### Selecting from crystals that contain silicon a crystal of given density

To identify, among 12 crystals that contain silicon, a crystal with a density of 3.9 g/cm³ to within 0.3 g/cm³, PBEsol calculations in SIESTA 5.4.2 are carried out for one candidate after another.

The table below gives the mean atomic mass of each candidate, which is known in advance.

```
candidate,mean atomic mass (u)
Al7Si7Ge2 (P3m1),33
SiGeN2O (P2_1),29
SiO2 (C2/m),20
Si5Ge3 (Pm),45
Si3Ge4Sn2C (Imm2),62
SiF3 (Fm-3m),21
TiSi (Cmcm),38
CoNiSi4 (C2/m),38
CoNiPt2Si4 (Pm),78
YAl2Si2 (P-3m1),40
SiGe2C (P-4m2),46
CoPtSi (P6_3/mmc),94
```

Which candidate to try is decided with reference to crystals that contain silicon, for which earlier work shows that a higher mean atomic mass is mostly accompanied by a higher density.

The first candidate is CoPtSi, whose density comes out at 12.7 g/cm³. The next candidate, SiGeN2O, has a lower mean atomic mass, namely 29 u, since the last result was too high. Its value is 3.8 g/cm³. This is the crystal that was sought, and the search ends after two runs.